Runs with rev-vdW-DF2 in VASP 6.6.1 determine at which biaxial strain in the (001) plane the mean nearest-neighbour distance of AlGa2N3 (Imm2) comes to 1.922 Å, within 0.001 Å. The available settings are limited to 0, +0.5, +1 and +1.5 %.

A first run at 0 % gives 1.916 Å. Because stretching a crystal usually moves its atoms apart, a value that is too low points to the next setting, +0.5 %. It gives 1.919 Å. The last two runs, joined by a straight line, point to about +1.00 %. The nearest setting, +1 %, gives 1.922 Å. This lies within the tolerance, and the search is complete.